For HgTe (wurtzite), the thickness of a film with (10-10) faces is sought at which the electron affinity equals 4.66 eV to within 0.03 eV. The runs were made in VASP with PBEsol. Runs are possible at 4, 8, 12 and 16 Å and at no other settings.

A first run was made at 8 Å, giving 4.23 eV. This value is too low, and from a single run the direction of the correction cannot be told, so a second run was made at 12 Å. It gave 4.49 eV.

Since the last step moved in the right direction but fell short, a run further on, at 16 Å, was made and gave 4.66 eV. The tolerance is met, so the search is ended here.

For reference, the runs are tabulated below in the sequence in which they were performed.

| thickness (Å) | electron affinity (eV) |
|---|---|
| 8 | 4.23 |
| 12 | 4.49 |
| 16 | 4.66 |